To find a minimum optical phonon frequency of 58.7 cm⁻¹, within 7.0 cm⁻¹, among 13 crystals of two elements, we evaluate the candidates one at a time with RPBE in SIESTA. The following table reports the volume per atom of each candidate as known from earlier calculations.

| candidate | structure | volume per atom (Å³) |
|---|---|---|
| AlN | wurtzite | 10.75 |
| ScB2 | P6/mmm | 10.18 |
| CoSi | P2_13 | 11.07 |
| LiAu | NiAs type | 19.10 |
| TaAl2 | P6/mmm | 16.54 |
| SrAl4 | I4/mmm | 22.71 |
| RhW | P4/mmm | 15.14 |
| Hf2Co | antifluorite | 20.09 |
| ScN | P6_3/mmc | 13.85 |
| LaAl4 | I4/mmm | 21.57 |
| CoAg | WC type | 15.33 |
| SnO2 | rutile | 13.27 |
| Ag2O | Pn-3m | 19.58 |

Earlier results indicate that, within crystals of two elements, the minimum optical phonon frequency is mostly lower where the volume per atom is larger. This trend guides the selection.

The search starts with TaAl2, whose minimum optical phonon frequency comes out at 112.3 cm⁻¹.

That is too high, so the next candidate has a larger volume per atom: LiAu, at 19.10 Å³. It gives 76.8 cm⁻¹.

A straight line through the last two results puts the target at a volume per atom of about 20.41 Å³. Of the candidates left, Hf2Co comes nearest with 20.09 Å³, and it gives 152.2 cm⁻¹.

The result for Hf2Co moves away from the target, against the rule of thumb, so the volume per atom is not all that matters. The search goes on. Since the value is too high, the search moves to SrAl4, whose volume per atom is larger at 22.71 Å³. Its result is 57.5 cm⁻¹.

This meets the target of 58.7 cm⁻¹, so this crystal is the one sought.